**Search among crystals of space group Immm for a given Fermi velocity**

Among 8 crystals of space group Immm, one with a Fermi velocity of 4.68 ×10⁵ m/s (within 0.30 ×10⁵ m/s) is sought. Candidates are calculated one after the other with LDA in GPAW 26.7.0. Values of volume per atom known from earlier calculations are listed below for each candidate:

```
candidate,volume per atom (Å³)
VPt2,13.85
VNi2,10.66
NbPd2,14.87
NbPt2,15.18
MgAg2,16.53
GaSb,22.07
NiCu2,10.60
VPd2,13.51
```

Earlier results for crystals of space group Immm indicate that those with a larger volume per atom mostly have a higher Fermi velocity, and the choice was guided by this.

The first candidate is VNi2, for which a Fermi velocity of 3.66 ×10⁵ m/s is obtained.

This is too low, so a crystal with a larger volume per atom is taken next: VPd2, with a volume per atom of 13.51 Å³. It gives 4.14 ×10⁵ m/s.

A straight line through the last two results puts the target at a volume per atom of about 16.72 Å³. Of the remaining candidates, MgAg2 comes nearest (16.53 Å³), and it gives 12.28 ×10⁵ m/s.

From a straight line through the two most recent results, a volume per atom of about 13.71 Å³ is expected to meet the target. VPt2, with 13.85 Å³, is nearest among those left and yields 4.75 ×10⁵ m/s.

The result lies within tolerance, so this is the crystal being searched for.